Finding a crystal with a chosen longitudinal speed of sound among crystals of three elements

Among 14 crystals of three elements, one with a longitudinal speed of sound of 5.656 km/s (tolerance 0.100 km/s) is sought. Candidates are calculated one after the other with MACE-MPA-0 in MACE. Each candidate's mean atomic mass, which is known beforehand, is given below.

| candidate | structure | mean atomic mass (u) |
|---|---|---|
| YAl3N4 | Cmmm | 28.23 |
| HfSnTe4 | I-4 | 134.60 |
| MnCd3O4 | Pm-3m | 57.02 |
| Ti3Pb2O8 | C2/m | 52.77 |
| CdSnO3 | R32 | 55.82 |
| LuY3O6 | Cm | 53.77 |
| Mn2Ni9Pt | P4/mmm | 69.43 |
| TiNiS2 | Imm2 | 42.67 |
| Ga2Fe3Mo3 | R-3m | 74.35 |
| TaCoRe | P3m1 | 142.03 |
| SrRuO3 | cubic perovskite | 47.34 |
| Ni4Si3Ge | Pm | 48.96 |
| ScAlAu | half-Heusler | 89.64 |
| Ru4Si3Ge | R3 | 70.15 |

In earlier results for crystals of three elements, crystals with a higher mean atomic mass were mostly found to have a lower longitudinal speed of sound. This is taken into account when selecting the next candidate.

We start with TaCoRe, which gives 4.515 km/s.

This is too low, so a crystal with a lower mean atomic mass is next: HfSnTe4, whose mean atomic mass is 134.60 u. It gives 1.823 km/s.

Against expectation, the result for HfSnTe4 is further off. The mean atomic mass is only a rough guide, and the search proceeds. Since the value is too low, the next candidate is CdSnO3, with a lower mean atomic mass of 55.82 u. Its result is 5.388 km/s.

A straight line through the last two results places the target at a mean atomic mass of about 49.90 u. The closest remaining candidate is Ni4Si3Ge (48.96 u), which gives 6.199 km/s.

From a linear estimate through the last two results, the target lies near a mean atomic mass of 53.55 u. The closest remaining candidate is LuY3O6, at 53.77 u, which gives 5.581 km/s.

This crystal is the one sought, and the search ends with five runs in total.